The question is at which pressure the minimum direct gap of GaAlP2 (P3m1) reaches 2.841 eV, within 0.030 eV. I answered it with calculations using HSE06 in VASP 6.6.1. For the structures themselves, a prior relaxation with LDA was used. Keep in mind that calculations could only be done for 0, 5, 10 and 20 GPa.

First try: 0 GPa, which gives 2.626 eV. With the first run at the end of the range already too low, the search could only move one way. Running 5 GPa gave 2.833 eV. That matches 2.841 eV within tolerance, so the search is done.